To find a crystal with a minimum direct gap of 2.45 eV, within 0.10 eV, among 11 crystals of three elements, the candidates are calculated successively with LDA in CP2K. Relaxation of the crystal structures was carried out in advance with HSE06. For each candidate, the mean atomic mass is already available and is listed below.

```
candidate,mean atomic mass (u)
YScO3 (Pmn2_1),36
MgHgTe2 (I-42d),120
Zn3HgS4 (P3m1),66
ScGaO3 (Pmn2_1),33
Zn2HgSe3 (P1),95
Zn2HgS3 (P1),71
SnPb3O6 (R-3),84
ScTiO3 (Pmn2_1),28
CdSiP2 (I-42d),51
ScVO4 (I4_1/a),27
HC2N3 (Cmc2_1),11
```

The choice is guided by a trend in earlier results for crystals of three elements: those with a higher mean atomic mass mostly show a smaller minimum direct gap.

MgHgTe2 is calculated first and gives 0.65 eV. To raise the result, the search moves to a lower mean atomic mass, selecting SnPb3O6 (84 u). The value obtained is 1.31 eV. A straight line through the preceding two results meets the target at a mean atomic mass of approximately 22 u. The candidate closest to this is ScVO4, with 27 u, and it yields 2.47 eV. ScVO4 meets the target with 2.47 eV.